Calculations with PET-OMat-S in UPET 0.3.1 were used to find the shear strain between [110] and [001] that brings the mean nearest-neighbour distance of AlRu (CsCl type) to 2.566 Å within 0.003 Å. Within this data set, the setting takes the values 0, +1.5, +3 and +4.5 % only.

Starting at 0 %, the calculation gives 2.602 Å.

A value that is too high at the very end of the range leaves only the settings on one side to be tried, and the search accordingly moved to +3 %, where the result was 2.566 Å.

The deviation from the target of 2.566 Å is within the tolerance, and the search ends after two runs.